Strain along [1-100] under uniaxial stress required for a target mean nearest-neighbour distance in AlBP2 (P3m1)

This record addresses the following question: at which strain along [1-100] under uniaxial stress does the mean nearest-neighbour distance of AlBP2 (P3m1) reach 2.0665 Å, within 0.0008 Å? The answer is determined by calculations with LDA in CP2K 2026.2. Results exist for the settings -3, -1.5, 0, +1.5 and +3 % only. Intermediate settings were not computed.

The search begins at +1.5 %, where the result is 2.0681 Å. As stretching a crystal usually moves its atoms apart, and the value obtained so far was too high, the search continued with -1.5 %. The result was 2.0567 Å. The results at -1.5 % and +1.5 % bracket the target. A run at the intermediate setting 0 % gives 2.0660 Å. As the result falls within the tolerance, the search is complete. For reference, interpolation between the runs gives about +0.36 % for exactly 2.0665 Å.

The following table gives all runs described above, in the order in which they were made.

```json
[
  {"strain (%)": 1.5, "mean nearest-neighbour distance (Å)": 2.0681},
  {"strain (%)": -1.5, "mean nearest-neighbour distance (Å)": 2.0567},
  {"strain (%)": 0, "mean nearest-neighbour distance (Å)": 2.0660}
]
```